The share of Ru replaced by Rh required for the lattice parameter a of Ru (fcc) to reach 3.7858 Å, within a tolerance of 0.0004 Å, is located by a series of r2SCAN runs in the unnamed plane-wave code. No settings other than 0, 25, 50, 75 and 100 % were available for the calculations.

The first run, at 50 %, gives 3.7892 Å.

Being too high, this value is followed by a second run at 25 %, which is needed to determine the direction of change and gives 3.7860 Å. With this value, the target of 3.7858 Å is reached within the tolerance after two runs, and the search was stopped.